Finding the biaxial strain in the (001) plane at which TaNbMo2 (Heusler) has the desired Fermi velocity

For TaNbMo2 (Heusler), the biaxial strain in the (001) plane is sought at which the Fermi velocity equals 8.104 ×10⁵ m/s to within 0.007 ×10⁵ m/s. The calculations use PBEsol in Quantum ESPRESSO. Runs may be made at -3, -2, -1 and 0 %. No other settings are possible.

At 0 %, the first calculation yields 8.036 ×10⁵ m/s. The first value, obtained at the extreme setting, falls short of the target. Only one side is left open, and the next run, with −2 %, gives 8.108 ×10⁵ m/s. The target is 8.104 ×10⁵ m/s, and this result falls within the tolerance. The search ends after two runs. Interpolating between the runs gives about −1.89 % for a value of exactly 8.104 ×10⁵ m/s.